Which of 13 crystals that contain barium has a transverse speed of sound of 1.877 km/s, within a tolerance of 0.080 km/s? To answer this, the transverse speed of sound of individual candidates is calculated in turn with PBE in VASP 6.6.1.

The mean atomic mass of each candidate is already known and is listed in the following table.

\begin{tabular}{lrr}
\hline
candidate & structure & mean atomic mass (u) \\
\hline
BaMg2P2 & P-3m1 & 49.6 \\
Ba2Hf2S3O3 & Fmmm & 77.6 \\
BaSr3S4 & Pm-3m & 66.1 \\
BaTe & rock salt & 132.5 \\
Ba2TiO4 & I4/mmm & 55.2 \\
Ba3CdO4 & Pm-3m & 73.5 \\
Ba2ZnHgO4 & P4/mmm & 75.6 \\
Ba2TaGaO6 & P4/mmm & 62.1 \\
Ba2LuNbO6 & Fm-3m & 63.9 \\
BaMg4Si3 & P4/mmm & 39.9 \\
BaB6 & Pm-3m & 28.9 \\
BaMg2Sb2 & P-3m1 & 85.9 \\
Ba4TeSe3 & Pm-3m & 114.2 \\
\hline
\end{tabular}

The choice of candidates draws on earlier results for crystals that contain barium, which indicate that a higher mean atomic mass mostly goes together with a lower transverse speed of sound. The first candidate is BaMg2P2, with a transverse speed of sound of 3.417 km/s. This value is too high, so a crystal with a higher mean atomic mass is considered next: BaMg2Sb2, whose mean atomic mass is 85.9 u. It gives 2.368 km/s. A straight line through the last two results places the target at a mean atomic mass of about 102.9 u. Of the remaining candidates, Ba4TeSe3 comes nearest, with 114.2 u, and it gives 2.015 km/s. Drawing a straight line through the two most recent results, the target corresponds to a mean atomic mass of roughly 125.3 u. Among the candidates left, BaTe, with 132.5 u, lies closest, and its calculation gives 1.833 km/s. The result matches the target of 1.877 km/s within the tolerance, so this crystal is identified as the one sought.